## Screening crystals of three elements for a specified longitudinal speed of sound

Among 11 crystals of three elements, a longitudinal speed of sound of 3.8 km/s, within 0.2 km/s, is sought. Each candidate is calculated in turn with AM05 in Quantum ESPRESSO 7.5.

The table gives the volume per atom of every candidate from earlier calculations.

| candidate | structure | volume per atom (Å³) |
|---|---|---|
| MgCdTe2 | P-4m2 | 34.332 |
| ZrCoAs | half-Heusler | 15.944 |
| CaLiP | P-62m | 18.982 |
| CsGeBr3 | cubic perovskite | 33.640 |
| CsGeCl3 | cubic perovskite | 29.138 |
| CsGeI3 | cubic perovskite | 41.040 |
| Li2AlPt | F-43m | 13.452 |
| TiCO4 | F-43m | 16.372 |
| VFeBi | half-Heusler | 16.662 |
| BaGeO3 | Amm2 | 14.208 |
| MgCdSe2 | P-4m2 | 27.473 |

Within crystals of three elements, earlier results show volume per atom and longitudinal speed of sound mostly moving in opposite directions, a larger volume per atom with a lower longitudinal speed of sound. This guides the search.

Starting with MgCdTe2 gives a longitudinal speed of sound of 3.4 km/s. The result lies below the target, so CsGeCl3 is tried next, as its volume per atom is smaller (29.138 Å³). It gives 3.7 km/s. This meets the target within the tolerance, so the search ends here with this crystal.